Question: which pressure gives Co4Si3Ge (P2_1) a density of 7.50 g/cm³, within 0.02 g/cm³? It is answered by runs with SevenNet-0 in SevenNet. Results can be obtained for 0, 2.5, 5, 7.5 and 10 GPa, and for no other settings.

A first calculation at 10 GPa yields 7.58 g/cm³.

So far the result is too high, and pressure raises the density. This points to 7.5 GPa as the next setting. It gives 7.51 g/cm³.

That result is close enough to the target of 7.50 g/cm³, and the search stops after two runs.